Among 13 crystals that contain barium, which one has a mean nearest-neighbour distance equal to 2.146 Å, to within 0.020 Å? We answer this by calculating the mean nearest-neighbour distance of candidates in turn, using CHGNet 0.3.0 in the chgnet package. The mean atomic mass of each candidate is already known and is given in the table below.

```
candidate               mean atomic mass (u)
Ba3Ti2SnO9 (P4/mmm)                    51.36
Ba2Ti2Fe2As4O (I4/mmm)                 72.52
Ba2Fe2Se2OF2 (I4/mmm)                  66.48
Ba2SnPbO6 (Fm-3m)                      69.66
BaZrNi10 (P6/mmm)                      67.96
BaTiO3 (R3m)                           46.64
BaCaHf2O6 (Pmm2)                       63.04
BaSn5 (P6/mmm)                        121.81
Ba2MgTeO6 (Fm-3m)                      52.26
Ba2ZrTiO6 (P4/mmm)                     50.97
BaSrTiRuO6 (P4mm)                      46.99
BaSi2 (I4_1/amd)                       64.50
BaSrHfTiO6 (P4/nmm)                    54.73
```

Among crystals that contain barium, a higher mean atomic mass has mostly gone with a larger mean nearest-neighbour distance in earlier results, and this guides which candidate to try. For the first candidate, Ba2MgTeO6, we obtain a mean nearest-neighbour distance of 2.176 Å. That is too high, so we turn to a crystal with a lower mean atomic mass: Ba2ZrTiO6, whose mean atomic mass is 50.97 u. It gives 2.201 Å. Contrary to the rule of thumb, Ba2ZrTiO6 takes us further from the target. Clearly the mean atomic mass does not settle the matter alone, and we continue. Since the value is too high, we choose BaSrTiRuO6, with a lower mean atomic mass of 46.99 u, and obtain 2.143 Å. With this result we have found the crystal sought, and the search ends.